We want to find the pressure that brings the band gap of K3InCl6 (Fm-3m) to 4.949 eV, give or take 0.040 eV, using LAK in VASP. Structural relaxation was done in a separate step with r2SCAN, ahead of these calculations. Runs can be done at 0, 1.5, 3 and 4.5 GPa, but not at any setting in between or beyond.

The first run, at 4.5 GPa, gives 5.396 eV. Starting at one end of the range gave a value above what we want. From here the search can only go one way, so we try 1.5 GPa. The result is 4.933 eV. This result is close enough, so no further runs are needed. Interpolation between the runs places exactly 4.949 eV at about 1.60 GPa.